Crystals of three elements screened for a target mean nearest-neighbour distance

Which of 10 crystals of three elements has a mean nearest-neighbour distance of 2.687 Å, within 0.005 Å? The mean nearest-neighbour distance is calculated with vdW-DF-cx in SIESTA, one candidate at a time. The mean atomic mass, already known, is listed for each candidate:

| candidate | mean atomic mass (u) |
|---|---|
| ZrTi3Si4 (Pm) | 43 |
| Y3TlC (Pm-3m) | 97 |
| WSnSe4 (P2/m) | 103 |
| YClO (P4/nmm) | 47 |
| ZrVSi2 (Immm) | 50 |
| NbWSi4 (Amm2) | 65 |
| GaInSe2 (P-6m2) | 86 |
| YRu3Si2 (P6/mmm) | 75 |
| GaInSe2 (P6_3mc) | 86 |
| CoRe6Mo (P-6m2) | 159 |

Previous results show that, for crystals of three elements, the mean atomic masses and mean nearest-neighbour distances mostly rise together: a higher mean atomic mass goes with a larger mean nearest-neighbour distance. The choice was made accordingly.

1. ZrVSi2 is calculated first: 2.569 Å.
2. Since the result is too low, WSnSe4 follows, its mean atomic mass being higher at 103 u. It gives 2.587 Å.
3. Below target, hence a candidate with a higher mean atomic mass: CoRe6Mo (mean atomic mass 159 u) gives 2.686 Å.

This result meets the target of 2.687 Å, so the crystal sought has been found, after three runs.